**Screening of crystals that contain lead for a target density**

It is to be found which of 15 crystals that contain lead reaches a density of 10.641 g/cm³ to within 0.100 g/cm³. For this, PBE calculations in VASP are run on one candidate at a time. Known values of the mean atomic mass are available for every candidate, as listed here.

<table>
<tr><th>candidate</th><th>structure</th><th>mean atomic mass (u)</th></tr>
<tr><td>PbC</td><td>zinc blende</td><td>109.6</td></tr>
<tr><td>Cs3Pb2S3</td><td>P6/mmm</td><td>113.7</td></tr>
<tr><td>Zr6InPb2</td><td>P-62m</td><td>119.6</td></tr>
<tr><td>PbS</td><td>CsCl type</td><td>119.6</td></tr>
<tr><td>PbSb3</td><td>P6_3/mmc</td><td>143.1</td></tr>
<tr><td>RuPb2</td><td>rutile</td><td>171.8</td></tr>
<tr><td>ZnPbF</td><td>Pmmn</td><td>97.2</td></tr>
<tr><td>Zr3W3Pb</td><td>Pm-3m</td><td>147.5</td></tr>
<tr><td>PbB</td><td>wurtzite</td><td>109.0</td></tr>
<tr><td>Tl2Pb</td><td>P6/mmm</td><td>205.3</td></tr>
<tr><td>FePb2O4</td><td>I4/mmm</td><td>76.3</td></tr>
<tr><td>CdPb3Te2</td><td>P-62m</td><td>164.9</td></tr>
<tr><td>HfPb3</td><td>Cu3Au type</td><td>200.0</td></tr>
<tr><td>PbTe</td><td>P4mm</td><td>167.4</td></tr>
<tr><td>PbAs</td><td>P4/mmm</td><td>141.1</td></tr>
</table>

For crystals that contain lead, it is known from earlier results that a higher mean atomic mass mostly goes with a higher density. Candidates are chosen with this in mind.

A first calculation was made for FePb2O4, giving 7.956 g/cm³. Since the result was too low, Zr6InPb2 was chosen next for its higher mean atomic mass of 119.6 u. A value of 8.342 g/cm³ was obtained. To bring the result up, a candidate with a higher mean atomic mass is needed. The next calculation is for CdPb3Te2, with a mean atomic mass of 164.9 u, and gives 7.113 g/cm³. Contrary to the rule of thumb, CdPb3Te2 gave a value further from the target, which shows that the mean atomic mass does not decide the matter alone. The search was then continued. To bring the result up, a candidate with a higher mean atomic mass is needed. The next calculation is for Tl2Pb, with a mean atomic mass of 205.3 u, and gives 10.704 g/cm³. The result matches the target, 10.641 g/cm³, and this crystal is accepted. The search is completed after four runs.